For Mg2C3 (Pnnm), the aim is a volume per atom of 11.79 Å³, within 0.06 Å³, and the quantity to be varied is the pressure. The calculations were carried out at the PBEsol level in GPAW. Calculations are, however, available only at 0, 3, 6 and 12 GPa, so the answer must be drawn from these settings alone.

The calculation at 0 GPa returns 12.49 Å³. 3 GPa is the setting taken next. The reasoning is straightforward: the value is at present too high, and pressure lowers the volume per atom. At 3 GPa the calculation gives 12.11 Å³. Taking the last two results to lie on a straight line gives an estimate of about 5.5 GPa, and the run is made at the nearest available setting, 6 GPa. It gives 11.79 Å³. This agrees with the target of 11.79 Å³ to within the tolerance, and the search ends after three runs.